Control of band gap in Zr3Si3N8 (R3) by biaxial strain in the (0001) plane

For Zr3Si3N8 (R3), the biaxial strain in the (0001) plane is sought at which the band gap equals 2.385 eV to within 0.004 eV. Each run uses PBEsol in Quantum ESPRESSO 7.5. The available settings are limited to -2.4, -1.2, 0, +1.2 and +2.4 %.

At +2.4 %, the first run yields 2.374 eV. The first run sat at the limit of the available settings and fell short of the target. The next run, with 0 %, gives 2.423 eV. The target lies between the results at 0 % and +2.4 %, so the next run is at +1.2 %, between the two. It gives 2.385 eV. This meets the target of 2.385 eV within the tolerance, and no further runs are needed.